**Setting the volume per atom of ZnSnP2 (I-42d) by adjusting the biaxial strain in the (110) plane**

Using VASP 6.6.1 at the r2SCAN level, I search for the biaxial strain in the (110) plane that brings the volume per atom of ZnSnP2 (I-42d) to 23.61 Å³, with a tolerance of 0.05 Å³. Only the settings 0, +1, +2 and +3 % could be computed, so the answer has to be chosen from among them.

The initial run at 0 % gives a value of 22.56 Å³. At this point my result was too low. It is known that stretching a crystal usually gives it more volume, so the next setting I chose was +1 %, and it yielded 22.89 Å³. A straight line through the last two runs reaches the target at about +3.2 %. The nearest available setting is +3 %, which gives 23.59 Å³. This matches the target of 23.61 Å³ within the tolerance, so I stopped the search after three runs.